# Log: minimum direct gap of HfS3 (single layer) as a function of biaxial strain in its plane

I am searching for the biaxial strain in its plane that brings the minimum direct gap of HfS3 (single layer) to 1.310 eV, within 0.004 eV. Each run is a PBE calculation in PySCF. I used structures relaxed beforehand with r2SCAN. The settings open to me are 0, +0.8, +1.6 and +2.4 %, and nothing else.

I started at 0 % and got 1.220 eV.

My starting point was already at the end of the range, and the result there was too low. That leaves only one direction to go, so the next run was +0.8 %, which gave 1.250 eV.

A straight line through the last two runs reaches the target at about +2.40 %. The nearest setting available is +2.4 %, which gives 1.308 eV.

That matches 1.310 eV within tolerance. Done.